## Search over biaxial strain in the (10-10) plane for a specified volume per atom of Zn3HgS4 (P3m1)

At what biaxial strain in the (10-10) plane does Zn3HgS4 (P3m1) have a volume per atom of 20.3 Å³, within 0.1 Å³? This is determined by calculation, using PBEsol in VASP 6.6.1. The settings that can be calculated are -2, -1, 0, +1 and +2 %. Values in between cannot be run.

Starting at 0 %, the value obtained is 20.7 Å³.

Because stretching a crystal usually gives it more volume, a value that is too high points towards -2 %. That setting is run next and yields 20.2 Å³.

This is within tolerance of the target, so the search ends after two runs.